Which of 12 crystals of space group Pm has a band gap of 0.32 eV, within 0.07 eV? Candidates are run in turn with MS2 in GPAW. Prior to these calculations, all structures had been relaxed with rev-vdW-DF2. For guidance, the mean atomic mass of each candidate is known and tabulated here.

```
candidate,mean atomic mass (u)
WSiAs2O8,40.8
NbFeS4,46.2
GeSnTeSe,99.5
Ge4TeSeS2,70.2
SiAs2TeO8,36.1
WMo3Te4S4,92.5
Pb4TeSeS2,137.4
Pb4TeSe2S,143.3
Ti2W2Te6SeS,111.7
TaNbCr2Se8,84.1
MoSiAs2O8,33.5
Ge5Sn3TeSe7,87.5
```

In earlier results for crystals of space group Pm, mean atomic masses and band gaps mostly moved in opposite directions: a higher mean atomic mass, a smaller band gap. This trend guides the selection here.

First candidate: WSiAs2O8. Calculated band gap: 2.26 eV. This is too high, so a crystal with a higher mean atomic mass is next: Pb4TeSeS2, with 137.4 u. It gives 0.51 eV. Above target. The next candidate, Pb4TeSe2S, has a higher mean atomic mass of 143.3 u and returns 0.28 eV. That matches the target of 0.32 eV, so this crystal is the one sought. The search is complete after three runs.